## Finding the strain along [001] under uniaxial stress that gives Ga3AsP2 (Imm2) the wanted volume per atom

For Ga3AsP2 (Imm2), I look for the strain along [001] under uniaxial stress that brings the volume per atom to 21.39 Å³, with a tolerance of 0.02 Å³. Each run is an r2SCAN calculation in GPAW. The settings at which I am able to carry out runs are -2.4, -1.2, 0, +1.2 and +2.4 %.

At 0 % the calculation gives 21.29 Å³.

My result is too low at this point. Since stretching a crystal usually gives it more volume, the next setting should be +1.2 %. It gives 21.40 Å³.

This result lies within the tolerance of the target value, so no further run is needed.

An interpolation between the runs suggests that exactly 21.39 Å³ corresponds to about +1.09 %.